## On the biaxial strain in the (001) plane needed for a given minimum direct gap in Sc2AlInN4 (Pmmm)

To find the biaxial strain in the (001) plane that brings the minimum direct gap of Sc2AlInN4 (Pmmm) to 0.703 eV within 0.006 eV, runs with PBEsol in VASP are made at several settings. Runs could be performed at -1.5, -0.75, 0, +0.75 and +1.5 % and at no other settings.

Starting at 0 %, the value obtained is 0.777 eV. The value exceeds the target, and with only one run the direction is unknown. A second run at +0.75 % gives 0.809 eV. Drawing a straight line through the last two results puts the target near -1.73 %, so the next run is at -1.5 %, the closest setting available. It gives 0.702 eV. The result falls within the tolerance, which concluded the search.